Picking one of the crystals that contain caesium by its Debye temperature

The goal is a Debye temperature of 257.3 K, within 7.0 K, among 11 crystals that contain caesium. The candidates are calculated one by one with PBEsol in Quantum ESPRESSO. The table below collects the mean nearest-neighbour distance for every candidate, taken from earlier calculations.

| candidate | structure | mean nearest-neighbour distance (Å) |
|---|---|---|
| CsRbBr2O6 | R3m | 1.970 |
| Cs2IBr | Heusler | 3.798 |
| CsI | rock salt | 3.817 |
| CsAsF6 | R-3m | 1.959 |
| Cs2NaInCl6 | Fm-3m | 2.774 |
| CsMnSb | P4/nmm | 3.033 |
| CsLiTe | P4/nmm | 3.157 |
| Cs3RbI4 | Im-3m | 3.872 |
| Cs2TaNbO6 | Fm-3m | 2.212 |
| CsK3Cl4 | Pm-3m | 3.227 |
| Cs3RbI4 | Pm-3m | 3.781 |

Since earlier results for crystals that contain caesium show that those with a larger mean nearest-neighbour distance mostly have a lower Debye temperature, we let the mean nearest-neighbour distance guide which candidate comes next. Starting with CsLiTe, the Debye temperature is 152.8 K. Below target. The next choice is Cs2NaInCl6, with a smaller mean nearest-neighbour distance of 2.774 Å. Its result is 197.6 K. A linear estimate based on the last two results points to a mean nearest-neighbour distance of about 2.264 Å. Among the candidates still open, Cs2TaNbO6 (2.212 Å) is nearest, giving 550.4 K. The search is closed without a match. In the course of three runs, the computed results and the search rule together indicated that the crystal we want should have a mean nearest-neighbour distance between 2.212 Å and 2.774 Å, yet none of the candidates still left to try has a mean nearest-neighbour distance in that span. The closest we came was with Cs2NaInCl6, at 197.6 K.